Calculations with PBEsol, run in VASP 6.6.1, are made one candidate at a time to find which of 9 crystals of three elements reaches an effective electron mass of 0.38 mₑ, within 0.04 mₑ. Below, the band gap of each candidate is given as found in earlier calculations.

```
candidate             band gap (eV)
K3InCl6 (Fm-3m)                 3.7
Li2GeSe3 (Imm2)                 0.6
LiAg3O2 (Ibam)                  0.8
La3YO6 (Pm)                     3.8
HfSi3O8 (C2)                    5.2
PbZrO3 (Pnma)                   2.6
AlHO2 (Pmn2_1)                  6.0
Zn3HgSe4 (P-4m2)                0.4
LiMgP (half-Heusler)            1.4
```

Earlier results indicate that, for crystals of three elements, the effective electron mass is mostly larger where the band gap is larger. The choice of candidates follows this pattern.

The search begins with Zn3HgSe4. Its effective electron mass is 0.05 mₑ. The result lies below the target. The next candidate therefore has a larger band gap: LiMgP, at 1.4 eV, which gives 0.31 mₑ. Too low. A larger band gap should help, so PbZrO3 (2.6 eV) comes next and yields 0.38 mₑ. This is the crystal that was sought, and no further candidates need to be checked.